# Target volume per atom among crystals of space group P3m1

Which of 8 crystals of space group P3m1 has a volume per atom of 22.13 Å³ within 0.50 Å³ is determined by SCAN calculations in VASP, one candidate at a time. The mean atomic mass of each candidate is already known:

\begin{tabular}{lr}
\hline
candidate & mean atomic mass (u) \\
\hline
SiSn7 & 107.4 \\
Zr3Hf2TaN6 & 74.6 \\
Si5C & 25.4 \\
GaInP2 & 61.6 \\
InBPN & 42.7 \\
In6As3P2N & 82.5 \\
AlGa2SbAs2 & 73.0 \\
GaAlP2 & 39.7 \\
\hline
\end{tabular}

In crystals of space group P3m1, earlier results link a higher mean atomic mass mostly to a larger volume per atom. This trend guides which candidate comes next.

The search begins with InBPN, at 13.78 Å³.

Too low, so we move to a higher mean atomic mass: In6As3P2N, with 82.5 u, gives 25.07 Å³.

A straight line through the last two results puts the target at a mean atomic mass of about 72.1 u. Of those left, AlGa2SbAs2 comes nearest (73.0 u) and gives 24.94 Å³.

Since the value exceeds the target, GaInP2 follows, with a lower mean atomic mass (61.6 u) and a result of 22.82 Å³.

The search closes without a hit. Its rule and the data so far call for a mean atomic mass in the range 42.7 u to 61.6 u to reach 22.13 Å³. No untried candidate lies in that range. The best result, from four runs, was 22.82 Å³ for GaInP2.